The aim is to find the strain along [100] under uniaxial stress at which the minimum direct gap of ZrHfSiGeO8 (I-4) reaches 4.767 eV, within 0.007 eV. This is determined by calculations with r2SCAN in VASP 6.6.1. Prior to these calculations, the structures had been relaxed using PBE. The runs are restricted to the settings 0, +0.75, +1.5 and +2.25 %.

At +2.25 %, the first calculation yielded 4.633 eV. The first run was made at the extreme end of the available settings, and its result was too low. Only settings on one side therefore remain, and +0.75 % was taken next. It gave 4.730 eV. From a straight line through the last two points, the target is expected at approximately +0.18 %, so the nearest available setting, 0 %, was used next, giving 4.769 eV. This lies within the tolerance, and the search was completed.